# HfW2MoN4 (P-3m1): adjusting biaxial strain in the (10-10) plane to reach a given mean nearest-neighbour distance

For HfW2MoN4 (P-3m1) I look for the biaxial strain in the (10-10) plane that brings the mean nearest-neighbour distance to 2.18 Å within 0.01 Å. The runs are r2SCAN calculations done in VASP. For this question I am restricted to runs at -1.5, 0, +1.5 and +3 %.

Beginning with 0 %, I get 2.20 Å.

Because stretching a crystal usually moves its atoms apart, a value that is too high tells me which side to search. I choose −1.5 % and obtain 2.18 Å.

This is within the tolerance, so I stop here.